Finding the pressure that gives SiC (zinc blende) a target maximum zone-centre phonon frequency without LO shift

We search for the pressure that sets the maximum zone-centre phonon frequency without LO shift of SiC (zinc blende) to 805.7 cm⁻¹ within 2.0 cm⁻¹. Each run uses PBE in VASP 6.6.1. Calculations are available only at 0, 2, 4 and 8 GPa.

The initial setting is 0 GPa. It yields 774.9 cm⁻¹.

The opening run, at an extreme setting, returns too low a value. This leaves settings on one side only. With 4 GPa, the result is 790.8 cm⁻¹.

A linear estimate from the last two runs points to about 7.7 GPa. We run the closest available setting, 8 GPa. This yields 806.0 cm⁻¹.

The target, 805.7 cm⁻¹, is thus met within the tolerance. In total the search took three runs.